**A search among crystals that contain cobalt for a given formation energy**

Among 13 crystals that contain cobalt, a crystal is sought whose formation energy lies within 0.04 eV/atom of -0.17 eV/atom. The formation energy is obtained candidate by candidate from LDA calculations in GPAW. For each candidate, the mean nearest-neighbour distance has been determined in earlier calculations. These values are as follows.

```json
[
  {"candidate": "Ta3Co3Si2Ge", "structure": "P-6", "mean nearest-neighbour distance (Å)": 2.41},
  {"candidate": "Sr2FeCoO6", "structure": "Fm-3m", "mean nearest-neighbour distance (Å)": 2.02},
  {"candidate": "CoCu", "structure": "CsCl type", "mean nearest-neighbour distance (Å)": 2.39},
  {"candidate": "Ti3Co3Si2Ge", "structure": "P-6", "mean nearest-neighbour distance (Å)": 2.38},
  {"candidate": "CoRh", "structure": "Fd-3m", "mean nearest-neighbour distance (Å)": 2.57},
  {"candidate": "CoNiIrW", "structure": "Pmmm", "mean nearest-neighbour distance (Å)": 2.55},
  {"candidate": "TiCoSi4", "structure": "Amm2", "mean nearest-neighbour distance (Å)": 2.41},
  {"candidate": "NbCoSi", "structure": "half-Heusler", "mean nearest-neighbour distance (Å)": 2.40},
  {"candidate": "Co2P", "structure": "antifluorite", "mean nearest-neighbour distance (Å)": 2.19},
  {"candidate": "TaAlCoRu", "structure": "P4mm", "mean nearest-neighbour distance (Å)": 2.57},
  {"candidate": "VCoSi", "structure": "half-Heusler", "mean nearest-neighbour distance (Å)": 2.31},
  {"candidate": "CoNi3Si3Ge", "structure": "Pm", "mean nearest-neighbour distance (Å)": 2.25},
  {"candidate": "CoGeTe2", "structure": "C2/m", "mean nearest-neighbour distance (Å)": 2.64}
]
```

Earlier results for crystals that contain cobalt show that those with a larger mean nearest-neighbour distance mostly have a higher formation energy, and this guides the choice of candidates.

The first candidate is Sr2FeCoO6, whose formation energy comes out as -2.22 eV/atom. Since the value falls short of the target, the next candidate was chosen with a larger mean nearest-neighbour distance. This is CoRh, at 2.57 Å, and the result was 0.10 eV/atom. A linear estimate from the last two results suggests a mean nearest-neighbour distance of roughly 2.51 Å. The closest remaining candidate is CoNiIrW, with 2.55 Å, whose calculation yielded -0.15 eV/atom. This crystal meets the requirement, and the search is accordingly closed.